The task is to find, among 10 crystals that contain sodium, one with a band gap of 4.15 eV, give or take 0.20 eV. Each candidate is calculated in turn with LDA in ABINIT. A separate method, PBE, was used to relax the structures first. Each candidate comes with a known mean atomic mass:

| candidate | mean atomic mass (u) |
|---|---|
| NaIn (CsCl type) | 68.9 |
| NaGaSi2O6 (C2/c) | 24.5 |
| NaBiO2 (P6_3/mmc) | 66.0 |
| NaLiNb2O4 (P-3m1) | 35.0 |
| CsNaI2 (P-3m1) | 102.4 |
| NaLiTa2O4 (P-3m1) | 57.0 |
| NaBiO2 (R-3m) | 66.0 |
| NaLiV2O4 (P-3m1) | 24.5 |
| Na2Si2O5 (Ccc2) | 20.2 |
| NaIn (C2/m) | 68.9 |

The choice of candidates draws on a trend seen in crystals that contain sodium. There, a higher mean atomic mass mostly goes with a smaller band gap.

The first calculation is for NaIn (CsCl type). It yields 0.00 eV. This is below the target. A candidate with a lower mean atomic mass should help, and Na2Si2O5 has one, at 20.2 u. Its result is 4.15 eV. This crystal is the one the search was looking for.